The aim is to find the share of Al replaced by Pb at which the distance to the site's neighbours of Al2GaAsP2 (I-4m2) reaches 2.717 Å, within 0.005 Å. This is determined by calculations with PBEsol in the unnamed plane-wave code. The setting can take only the values 0, 5.56, 10 and 25 %, and no others are available for calculation.

The initial run is made at 5.56 % and gives 2.666 Å.

The value lies below the target. To establish the direction, a second run is made at 25 %, with the result 2.716 Å. As this is within the tolerance of the target value, no further runs were made. The search required two runs.